The maximum atomic spin moment of crystals of space group P3m1 and a search for a chosen value

The question here was which of the 9 crystals of space group P3m1 reaches a maximum atomic spin moment of 1.7 μB to within 0.1 μB. I used PBE in Quantum ESPRESSO 7.5 and calculated the candidates one after the other. Earlier calculations give the mean nearest-neighbour distance for every candidate. I list them below.

```
candidate,mean nearest-neighbour distance (Å)
MnCo9PdPt,2.542
VInSnC,2.159
MnZn4S5,2.363
CoSnN2,2.005
InCoAgPd3,2.692
Co2NiRh,2.493
HfCrWC3,2.165
CoNiRu,2.525
TaCrN2,1.929
```

Among crystals of space group P3m1, a larger mean nearest-neighbour distance mostly goes with a larger maximum atomic spin moment, according to earlier results. This helped me decide which candidate to try. The first candidate I calculated was VInSnC, and its maximum atomic spin moment came out as 0.5 μB. The value was too low. I therefore picked Co2NiRh, with a larger mean nearest-neighbour distance of 2.493 Å, and got 1.9 μB. Because the result was too high, I looked for a smaller mean nearest-neighbour distance and chose MnZn4S5 at 2.363 Å. I got 4.1 μB. Against my expectation, MnZn4S5 moved the result away from the target. So other things besides the mean nearest-neighbour distance must play a role, and I carried on. To bring the result down, I went to HfCrWC3, which has a smaller mean nearest-neighbour distance (2.165 Å). Its result was 1.8 μB. So this is the crystal I was searching for, and I stopped at this point.